Here we go through 14 crystals that contain hafnium, calculating the formation energy of one at a time with PBEsol in VASP 6.6.1, until one reaches −2.95 eV/atom within 0.10 eV/atom. From earlier calculations, the candidates have the following mean nearest-neighbour distances.

| candidate | mean nearest-neighbour distance (Å) |
|---|---|
| SrHf2SnO6 (Pmm2) | 2.107 |
| Lu3YZr4Hf8 (P-6m2) | 3.126 |
| HfVNi2 (P4/mmm) | 2.531 |
| ScHf4AlN2 (P-6m2) | 2.432 |
| HfSiSe4 (P-4m2) | 2.527 |
| ZrHfTi4N6 (Pm) | 2.134 |
| HfCrAlN3 (I4mm) | 2.031 |
| Zr3Hf3O2 (P321) | 2.232 |
| Cs2HfVBr6 (P-3m1) | 2.838 |
| Zr2HfC3 (Immm) | 2.318 |
| Zr2HfGeO8 (P-4m2) | 2.008 |
| HfTi2V3N6 (C2/m) | 2.046 |
| Hf3MoC4 (R-3m) | 2.255 |
| HfCuSn (P6_3/mmc) | 2.705 |

In earlier results for crystals that contain hafnium, a larger mean nearest-neighbour distance usually came with a higher formation energy. The search makes use of this.

1. We start with Zr3Hf3O2, which gives −1.48 eV/atom.
2. Too high, so we pick a smaller mean nearest-neighbour distance. For Zr2HfGeO8, with 2.008 Å, we get −2.99 eV/atom.

This crystal meets the target of −2.95 eV/atom, so the search stops after two runs.